Which of 11 crystals of space group I-4m2 has a density of 4.79 g/cm³ within 0.20 g/cm³? Candidates are calculated one after the other with PBE in VASP 6.6.1. The following table lists the candidates with their mean atomic masses, which are known beforehand.

| candidate | mean atomic mass (u) |
|---|---|
| Ta2Mo2CN | 96.6 |
| BaReBi2 | 185.4 |
| Zn4CdSe5 | 76.9 |
| AlSb2As3 | 82.5 |
| ScSnSbS4 | 59.1 |
| YCoCuP2 | 54.7 |
| CdHg4Te5 | 155.3 |
| Hf2SiSnO8 | 52.6 |
| BaCaCu4O4 | 49.6 |
| YSc2AlN4 | 32.7 |
| SrNiCuAs2 | 71.9 |

In earlier results for crystals of space group I-4m2, mean atomic mass and density mostly increase together. Candidates are chosen accordingly.

Starting with Hf2SiSnO8, the result is 7.18 g/cm³. Too high. Moving to a lower mean atomic mass, the next run is YSc2AlN4 (mean atomic mass 32.7 u), with a result of 4.60 g/cm³. The crystal therefore matches the target, and no further candidates are needed.